Using VASP with PBEsol, a series of runs for ScGa3O6 (Cm) was made to locate the biaxial strain in the (001) plane that gives a minimum direct gap of 2.185 eV to within 0.030 eV. At 0, +1, +2 and +3 %, and at no other setting, runs could be performed.

The first run, at +2 %, gives 2.370 eV. A second run at 0 % is needed, since the first value lies above the target and says nothing about the direction. It returns 2.701 eV. From a straight line through the two most recent results, the target should be met at roughly +3.1 %. At +3 %, the nearest available setting, the result is 2.190 eV. That is close enough to 2.185 eV, and the search concludes after three runs.